My question here is which of 15 crystals that contain germanium reaches a minimum direct gap of 3.88 eV, with a tolerance of 0.20 eV. I answered it by calculating candidates one after another with LDA in VASP. The atomic positions and cell shapes are those obtained by an earlier relaxation with r2SCAN.

The candidates and their known mean atomic masses are as follows.

| candidate | mean atomic mass (u) |
|---|---|
| Cd2SiGeO6 (R3) | 42.2 |
| Y2SiGeO7 (Cm) | 35.5 |
| Ge2Sb2S5 (Cm) | 61.0 |
| ZnGa2GeN4 (I-42m) | 41.7 |
| SiGe5 (I-4m2) | 65.2 |
| SiGe5 (Imm2) | 65.2 |
| SiGeO4 (P2_1) | 27.5 |
| Ca3GeS (Imma) | 45.0 |
| Hf2SiGeO8 (Imm2) | 48.8 |
| Si3Ge4Sn (Pmm2) | 61.7 |
| Ca2SiGeO6 (Fm-3m) | 27.7 |
| Ba2SiGeO6 (Fm-3m) | 47.1 |
| Mg4SiGeO8 (P3m1) | 23.3 |
| GeO2 (P4_12_12) | 34.9 |
| MnGeO3 (R-3) | 35.1 |

My choice is guided by earlier results for crystals that contain germanium, in which those with a higher mean atomic mass mostly show a smaller minimum direct gap.

The first candidate is MnGeO3, with a minimum direct gap of 1.16 eV. Too low. The next choice is therefore Mg4SiGeO8, with a lower mean atomic mass of 23.3 u. Its result is 3.95 eV. With this, I have found the crystal sought. The search took two runs.